The aim here is to find the share of Ru replaced by Ir at which the shear modulus of Ru3WO8 (P2/m) equals 99.9 GPa to within 0.4 GPa. The calculations use PET-OMat-S as implemented in UPET. Calculations are available only at 0, 33.3, 66.7 and 100 %.

The search starts at 100 %, where the result is 91.4 GPa. A value that is too low at the extreme setting of the range leaves only one direction open. The search continued with 33.3 % and obtained 97.2 GPa.

A straight line through the previous two results crosses the target at about 2 %. Taking the nearest available setting, 0 %, yields 100.0 GPa. This satisfies the tolerance around the target 99.9 GPa, and the search concludes after three runs.